**GeSnBi2Te5 (R3m): solving for the biaxial strain in the (0001) plane that yields a given volume per atom**

This search looks for the biaxial strain in the (0001) plane that brings the volume per atom of GeSnBi2Te5 (R3m) to 31.101 Å³ within 0.030 Å³, using CP2K with LDA. The settings available for a run are -1.5, -1, -0.5 and 0 %, and nothing in between.

We start at 0 % and get 31.423 Å³. The result so far is too high. Since stretching a crystal usually gives it more volume, the next run moves to -1 %, which gives 31.081 Å³. Since the value is within the tolerance, the workflow stops at this point. Interpolated between runs, the setting for exactly 31.101 Å³ comes to about -0.942 %.